The question for AlP (zinc blende) is at which thickness of a film with (110) faces its band gap reaches 1.509 eV, within 0.040 eV. We answer it with SCAN calculations in VASP. The crystal structures had been relaxed beforehand with r2SCAN. The choice is restricted to the settings we can actually run, which are 5.8, 9.7, 13.5 and 17.4 Å.

We start at 5.8 Å and get 0.677 eV. Run one was already at the end of the range, and the value was too low. That leaves one direction to go, so the next run used 13.5 Å. Result: 1.424 eV. The step helped but did not reach the target, so the next run goes further, to 17.4 Å. It comes out at 1.516 eV. Close enough to the target of 1.509 eV, so we are done after three runs.

To keep things easy to follow, all runs so far are collected below in the order they were done.

```
thickness (Å)  band gap (eV)
5.8                    0.677
13.5                   1.424
17.4                   1.516
```